Among 10 films that contain nitrogen, a crystal is sought whose maximum atomic spin moment is 2.36 μB ± 0.07 μB. Candidates are calculated one by one with PBE in GPAW 26.7.0.

Values of density of states near the Fermi level for the candidates, from earlier calculations:

```
candidate,crystal structure,film,DOS within 0.2 eV of the Fermi level (states/eV per atom)
Ta3V2N5(10-10),–,"8 Å, V at the surface",0.44
Ta5V2N7(11-20),–,"10 Å, V at the surface",0.27
Cr2W3N5(11-20),–,"7 Å, Cr at the surface",0.39
TaFeN2(11-20),P-6m2,4.4 Å,0.60
ZrTiCrN3(010),Imm2,4.4 Å,0.45
FeCoN(100),Pmn2_1,7.0 Å,1.04
Ta2VN3(11-20),–,"9 Å, V at the surface",0.30
Sc2TiN3(001),–,"14 Å, Ti at the surface",0.32
Nb2MoN3(10-10),–,"8 Å, Mo at the surface",0.50
Ti2CrN3(10-10),P-3m1,7.8 Å,0.45
```

Earlier results for films that contain nitrogen show that those with a higher density of states near the Fermi level mostly have a larger maximum atomic spin moment. This guides the choice of the next candidate.

Run 1: Nb2MoN3(10-10), 0.85 μB. The result falls short of the target. The next candidate has a higher density of states near the Fermi level: FeCoN(100) (1.04 states/eV per atom), giving 2.37 μB. The tolerance is met, and this crystal is the one looked for. The search took two runs.